Using PBEsol in FLEUR, I searched for the pressure at which NaI (rock salt) has a minimum direct gap of 4.009 eV, within 0.020 eV. Structures came from an earlier relaxation with r2SCAN. Runs were only possible at 0, 1, 2, 3 and 4 GPa, so the answer is limited to those points.

The first run, at 0 GPa, gives 3.540 eV. With the first run at the end of the range already too low, the search could only move one way. Running 1 GPa gave 3.674 eV.

That moved the right way but not far enough, so the next run is at 2 GPa, further on. It gives 3.799 eV. Drawing a straight line through the last two points puts the target near 3.7 GPa. At 4 GPa, the closest setting available, the result is 4.012 eV. That matches 4.009 eV within tolerance, so the search is done.